The aim is to find which of 9 crystals that contain tantalum has a density of states near the Fermi level of 0.82 states/eV per atom, within 0.02 states/eV per atom. The density of states near the Fermi level is calculated for one candidate at a time with LDA in GPAW. Before the calculations, the structures were relaxed using rev-vdW-DF2. The mean atomic mass of each candidate is already known and is listed below.

```
candidate	structure	mean atomic mass (u)
TaReTeSe3	P3m1	121.95
TaPtSe4	P2/m	115.32
TaWSe2S2	P-6m2	97.81
HfTaSe2S2	P-6m2	96.92
TaPtTe4	P2/m	147.74
TaNbTe4	P-6m2	130.71
LiTaAuI6	R3	127.36
TaPt2Se6	P-3m1	116.10
TaCrTe4	P-6m2	123.89
```

For crystals that contain tantalum, earlier results indicate that the density of states near the Fermi level is mostly higher when the mean atomic mass is higher. This rule guided the next choice.

1. TaCrTe4 is calculated first. Its density of states near the Fermi level is 0.86 states/eV per atom.
2. Since the value is too high, the next candidate should have a lower mean atomic mass. TaPt2Se6 (116.10 u) is chosen and gives 0.33 states/eV per atom.
3. A straight line through the last two results puts the target at a mean atomic mass of about 123.30 u. Of the candidates left, TaReTeSe3 comes nearest, with 121.95 u, and it gives 0.83 states/eV per atom.

This is the crystal being searched for, and the search ends after three runs.